Among 14 films with (11-20) faces, one with an ionisation energy of 5.816 eV, within 0.060 eV, is sought. Calculations use r2SCAN in VASP, for one candidate at a time. A separate relaxation with PBE gave the crystal structures used here.

The following table lists the band gap of the candidates. All values come from earlier calculations.

| candidate | crystal structure | film | band gap (eV) |
|---|---|---|---|
| ScInN2(11-20) | R-3m | 9.9 Å | 0.636 |
| SnPbTeS(11-20) | R3m | 8.8 Å | 1.157 |
| SiGe5(11-20) | P3m1 | 8.1 Å, H-capped | 1.328 |
| MgZnO2(11-20) | R3m | 8.2 Å | 2.366 |
| InN(11-20) | wurtzite | 7.2 Å | 0.713 |
| Al5Ga3B2N10(11-20) | – | 8 Å, B at the surface | 2.542 |
| GaAlN2(11-20) | – | 8 Å, Ga at the surface | 2.469 |
| Sc3Al2GaN6(11-20) | – | 9 Å, Ga at the surface | 1.241 |
| Be3Se2S(11-20) | – | 11 Å, S at the surface | 3.605 |
| In2AsP(11-20) | R3m | 4.3 Å | 1.998 |
| Y2Te2O(11-20) | P-6m2 | 4.0 Å | 1.030 |
| B2PN(11-20) | R3m | 8.7 Å | 0.560 |
| AlInP2(11-20) | R3m | 4.0 Å | 2.380 |
| Ga2AsN(11-20) | P3m1 | 3.6 Å | 2.372 |

Earlier work on films with (11-20) faces shows a trend. A larger band gap mostly comes with a higher ionisation energy. The next candidate is chosen with this in mind.

The first candidate is In2AsP(11-20). Its ionisation energy comes out at 5.489 eV. The result is too low. We turn to a larger band gap and choose GaAlN2(11-20) (2.469 eV). It yields 5.920 eV. A straight line through the last two results puts the target at a band gap of about 2.355 eV. Of the crystals left, MgZnO2(11-20) comes nearest, with 2.366 eV. It gives 5.784 eV. This is the answer. MgZnO2(11-20) reaches 5.784 eV and meets the target after three runs.